# Setting the volume per atom of Ge7TeSe6 (C2/m) by pressure

At what pressure does the volume per atom of Ge7TeSe6 (C2/m) come to 21.7 Å³, to within 0.1 Å³? I looked for it with r2SCAN, run in GPAW. The runs are limited to 0, 1.5, 3 and 4.5 GPa.

Starting at 0 GPa, I got 22.7 Å³. Right now the value is too high. Since pressure lowers the volume per atom, I moved to 3 GPa. The value there is 21.7 Å³. That result meets the target within the tolerance. No further runs are needed.